# Search for the strain along [0001] under uniaxial stress that gives ZrNbC2 (R-3m) a target volume per atom

Sought: the strain along [0001] under uniaxial stress at which the volume per atom of ZrNbC2 (R-3m) reaches 11.992 Å³, within 0.010 Å³. This is answered by calculations with PBE in VASP. The available settings are limited to -1.5, -0.75, 0, +0.75 and +1.5 %.

The first run is made at 0 %. Result: 12.081 Å³. The value so far is too high. Since stretching a crystal usually gives it more volume, -0.75 % was run next. It gave 12.033 Å³. A straight line through the two latest results meets the target at about -1.39 %. The setting -1.5 % is taken as nearest and gives 11.986 Å³. This result lies within the tolerance, so no further runs are needed. Total: three runs.